At what share of N replaced by C does the volume per atom of HfN (rock salt) reach 12.564 Å³, within 0.040 Å³? This is determined by calculations with PBE in VASP 6.6.1. The available settings are limited to 0, 25, 50, 75 and 100 %, and no runs can be made at other values.

At 25 %, the first calculation yields 11.870 Å³. Since the result lies below the target and the direction is not yet known, a second run is made at 75 %, giving 12.319 Å³.

Going further in the same direction, to 100 %, gives 12.544 Å³. Since this is within the tolerance, the search is closed, having taken three runs in total.